A band gap of 0.95 eV, within 0.08 eV, is the target of this search among 14 crystals of space group Pm that contain sulfur. For each candidate, the band gap is obtained from a separate SCAN calculation in VASP 6.6.1. These calculations were performed on structures that had already been relaxed at the PBE level.

Known values of the mean atomic mass for the candidates are collected in the table below.

| candidate | mean atomic mass (u) |
|---|---|
| MgCdHg2Te3S | 119.1 |
| Nb2AlCoS2 | 56.0 |
| Nb2InCoS2 | 70.6 |
| ZrHfTi2S8 | 51.8 |
| ReMo3Sb2S4 | 84.6 |
| Re3MoSb2S4 | 102.6 |
| BeCd2HgS4 | 70.3 |
| Li2Al2Se3S | 42.1 |
| Cd2SeSO8 | 38.7 |
| TaVS5 | 56.0 |
| Cd2SeS | 84.0 |
| Li2Al2SeS3 | 30.4 |
| Ge2TeS | 76.2 |
| ReMoSbS2 | 93.6 |

The choice of candidates is guided by earlier results for crystals of space group Pm that contain sulfur, in which a higher mean atomic mass mostly goes with a smaller band gap.

1. For Ge2TeS, the first candidate, the calculated band gap is 0.21 eV.
2. This result is below the target, so a crystal with a lower mean atomic mass is taken next: Nb2AlCoS2, whose mean atomic mass is 56.0 u. It gives 0.00 eV.
3. Contrary to expectation, Nb2AlCoS2 gives a value further from the target. This indicates that the mean atomic mass is not all that counts, and further candidates are considered. A lower mean atomic mass is sought in the next candidate because the last result lies below the target. This leads to Li2Al2SeS3, with 30.4 u, which gives 2.10 eV.
4. Drawing a straight line through the last two points, the target should sit near a mean atomic mass of 44.4 u. Li2Al2Se3S is nearest among those left, with 42.1 u, and comes out at 1.52 eV.
5. From the last two results, a linear estimate points to a mean atomic mass of roughly 53.6 u. Among those left, ZrHfTi2S8 is closest with 51.8 u. It returns 0.91 eV.

This is within the tolerance around the target of 0.95 eV, so this crystal is the one sought. The search is ended after five runs.